We look for a crystal among 11 crystals that contain niobium whose volume per atom is 9.7 Å³, to within 0.3 Å³. Each candidate is calculated separately with SevenNet-0, using SevenNet.

The table below lists the mean atomic mass of each candidate, which is already known.

```
candidate   structure  mean atomic mass (u)
NbAlO4         P2_1/c                 30.65
HfNbRu2Mo4     P4/mmm                107.17
ZrHfNb2O8        C222                 48.63
YNbO4            Cmmm                 40.97
Ta2NbN3            Cm                 82.80
Nb3Au           Pm-3n                118.92
TaNbCo2        P4/mmm                 97.93
Nb5Pt2Mo        P-4m2                118.83
Nb4NiSn        P4/mcc                 91.50
ZrHfNbN3         P3m1                 67.44
NbPO4            Cmmm                 31.31
```

Previous results for crystals that contain niobium suggest a rule we can use here: a higher mean atomic mass mostly comes with a larger volume per atom. We pick candidates accordingly. We start with Ta2NbN3 and obtain a volume per atom of 11.0 Å³. Since we are above the target, we move to a lower mean atomic mass. ZrHfNbN3, at 67.44 u, gives 11.7 Å³. Contrary to the rule of thumb, ZrHfNbN3 took us further from the target. The mean atomic mass evidently does not decide everything, and the search goes on. We are above the target and go to a lower mean atomic mass: the calculation for ZrHfNb2O8, with a mean atomic mass of 48.63 u, yields 14.0 Å³. The result for ZrHfNb2O8 moved away from the target, against the rule of thumb. So the mean atomic mass is not all that counts. We continue the search. We are above the target and go to a lower mean atomic mass: the calculation for NbPO4, with a mean atomic mass of 31.31 u, yields 9.7 Å³. This value matches the target of 9.7 Å³, so the crystal is the one sought, and we stop here.